## Selection of a crystal from crystals that contain sulfur for a set band gap

The aim was to find which of 13 crystals that contain sulfur had a band gap of 2.670 eV, within 0.080 eV. The band gap was calculated with HSE06 in VASP for one candidate at a time. Values of the formation energy for each candidate were available from earlier calculations and are listed in the following table.

| candidate | structure | formation energy (eV/atom) |
|---|---|---|
| YCuS2 | R-3m | -1.56 |
| Cu3AgSb4S8 | Pm | -0.28 |
| Mg5TeSe3S | Cm | -1.31 |
| PbS | rock salt | -0.55 |
| Ca2Ti2S3O3 | Fmm2 | -2.44 |
| CdZnS2 | I-42d | -0.84 |
| Al3GaTe2Se2S2 | P1 | -0.86 |
| ZnCu2GeS4 | P1 | -0.56 |
| CuSiSbS | R3m | -0.25 |
| ZnCd3TeSe2S | Amm2 | -0.67 |
| CdCu2SnSe2S2 | C2 | -0.51 |
| MgZn3Se2S2 | R3m | -1.05 |
| CdSn5S6 | C2/m | -0.37 |

Among crystals that contain sulfur, a higher formation energy had been found mostly to go with a smaller band gap in earlier results. The search made use of this trend.

The first candidate was Al3GaTe2Se2S2, whose band gap came out as 2.778 eV.

To lower the result, a candidate with a higher formation energy was selected, namely CdZnS2 (-0.84 eV/atom). It gave 2.594 eV.

The value agreed with the target of 2.670 eV, so this crystal was taken as the one sought.